**Screening crystals that contain caesium by volume per atom**

Using PBE in Quantum ESPRESSO, we calculate the volume per atom of candidates from a set of 10 crystals that contain caesium, one at a time, until one lies within 1.000 Å³ of 19.191 Å³.

We already know the mean atomic mass of all candidates. Here it is:

```
candidate     structure  mean atomic mass (u)
Cs2TeI6           Fm-3m                   128
CsBaSb4              Pm                   126
Cs3ScV2O8         P-3m1                    48
CsFe2Se3           Cmcm                    80
Cs2HgO2          I4/mmm                   100
Cs2Zn3TeN2       P6/mmm                    77
Cs2TlNiF6         Fm-3m                    64
Cs2HgPdI3Cl3       Fmm2                   106
CsCdI2Cl           Pmmm                   107
CsTlICl            P4mm                   125
```

For crystals that contain caesium, earlier results suggest that the mean atomic mass and the volume per atom rise together: a higher mean atomic mass mostly means a larger volume per atom. The choice of candidate follows this rule. Our first candidate, Cs2Zn3TeN2, gives a volume per atom of 31.399 Å³. We are above the target. The next crystal, Cs3ScV2O8, has a lower mean atomic mass (48 u) and gives 18.561 Å³. This is the crystal we were looking for, so the search stops here.